The aim here is to find the biaxial strain in the (001) plane at which the volume per atom of Sr4P2O (I4/mmm) reaches 26.42 Å³, within 0.09 Å³. This is done with calculations using PBE+D3 in CP2K. Only a fixed set of settings is available for the runs, namely 0, +1.5, +3 and +4.5 %.

At +4.5 %, the first calculation gives 28.35 Å³. Because stretching a crystal usually gives it more volume, and the value at this point is too high, it makes sense to move to +1.5 %. This run gave 27.09 Å³. From the last two runs, a straight line would reach the target near −0.1 %. Since the nearest available setting is 0 %, the next run uses it and gives 26.47 Å³. Since this lies within the tolerance, no further runs are needed.

Below, the runs are shown together in one table, in the same order as they were carried out.

| strain (%) | volume per atom (Å³) |
|---|---|
| 4.5 | 28.35 |
| 1.5 | 27.09 |
| 0 | 26.47 |